Search over biaxial strain in the (001) plane for BN (zinc blende). Target transverse speed of sound: 10.55 km/s ± 0.01 km/s. Method PBEsol, program Quantum ESPRESSO 7.5. Only -0.5, 0, +0.5 and +1 % are open for calculation.

The first calculation, at 0 %, returns 10.52 km/s. The value is below target. To find the direction, a second run at +0.5 % gives 10.48 km/s. The last two runs put the target at about -0.38 % on a straight line. The closest setting, -0.5 %, gives 10.55 km/s. Close enough to the target of 10.55 km/s. Search finished.

Below is each run from this entry, listed in the order it was made.

| strain (%) | transverse speed of sound (km/s) |
|---|---|
| 0 | 10.52 |
| 0.5 | 10.48 |
| -0.5 | 10.55 |